We're looking among 13 crystals of three elements for one with a Debye temperature of 229 K, give or take 20 K. Each candidate is calculated with PET-OMat-S in UPET, one after the other. The table below lists the mean nearest-neighbour distance for every candidate, taken from earlier calculations.

\begin{tabular}{lrr}
\hline
candidate & structure & mean nearest-neighbour distance (Å) \\
\hline
Hf2SiN3 & C2/m & 2.056 \\
Hf2WC3 & I4/mmm & 2.228 \\
GaAgSe2 & I-42d & 2.514 \\
Rb2Pt3Se4 & Fmmm & 2.787 \\
Si8PbC & R3m & 2.259 \\
Lu2Pd2Si & P4/mbm & 2.737 \\
Si3Ge3Sn2 & Cm & 2.489 \\
WMoN2 & P-3m1 & 2.188 \\
Zn3Pt3Sn2 & Pm & 2.668 \\
InAuP2 & P-4m2 & 2.463 \\
Al2Cu2Ag & R-3m & 2.609 \\
NbSi3C4 & Cmmm & 2.056 \\
Ta2CuRu & P4mm & 2.669 \\
\hline
\end{tabular}

The choice is guided by earlier results for crystals of three elements, in which a larger mean nearest-neighbour distance mostly came with a lower Debye temperature.

1. First we calculate Ta2CuRu. The result is 307 K.
2. The value is above the target, so we move to Rb2Pt3Se4, with its larger mean nearest-neighbour distance of 2.787 Å. It gives 97 K.
3. A linear estimate from the last two results points to a mean nearest-neighbour distance of roughly 2.713 Å. So we take Lu2Pd2Si, whose mean nearest-neighbour distance is 2.737 Å, and get 221 K.

Since the result is within the tolerance of the target value, this is the crystal we wanted.